Finding the biaxial strain in its plane that gives CdI2 (single layer) its wanted ionisation energy

This search asks at which biaxial strain in its plane CdI2 (single layer) reaches an ionisation energy of 6.213 eV, within 0.009 eV. VASP with PBEsol supplies the values. Only the settings -0.8, 0, +0.8 and +1.6 % are available for a run, and the search stays within them.

We start at 0 % and obtain 6.288 eV. The result lies above the target, and one run leaves the direction open. We therefore calculate at +1.6 % and find 6.400 eV. Drawing a straight line through the last two results, we expect the target at about -1.07 %. The closest setting we can use is -0.8 %, which yields 6.218 eV. The result falls within the tolerance, which completes the search.